At what pressure does MgGeN2 (P3m1) reach a density of 4.425 g/cm³, within 0.010 g/cm³? Calculations with PBEsol in GPAW 26.7.0 can answer that, as follows. Of all the settings one might want, only 0, 2, 4, 6 and 8 GPa can actually be computed.

The first run, at 2 GPa, gives 4.371 g/cm³. The value so far is too low. Since pressure raises the density, the next setting to try is 4 GPa, which gives 4.428 g/cm³. That counts as a match for the target, and the search is finished after two runs.